Reaching a chosen volume per atom in TiAl3 (Cu3Au type) by adjusting share of Ti replaced by Nb

Our aim is to tune the share of Ti replaced by Nb until the volume per atom of TiAl3 (Cu3Au type) equals 15.442 Å³ within 0.009 Å³, with every step computed using OFR2 in VASP. The settings available for the runs are limited to 0, 25, 50, 75 and 100 %.

At 75 %, the initial run gives a value of 15.477 Å³. Because the value exceeds the target and one point alone does not reveal the trend, we add a run at 50 %, which yields 15.436 Å³. This meets the target of 15.442 Å³ within the tolerance, and so the search is finished.